The question here is at which share of Se replaced by S the lattice parameter b of InSe (C2/m) reaches 4.55 Å, within 0.02 Å. We answer it with r2SCAN+D3(BJ) calculations in VASP. Only the following settings are available for runs: 0, 25, 75 and 100 %.

We start at 100 % and get 4.43 Å.

With the first run at the end of the range already too low, every remaining candidate lies on one side. The workflow picks 75 % and obtains 4.55 Å.

This is within the tolerance of the target, so the search stops here.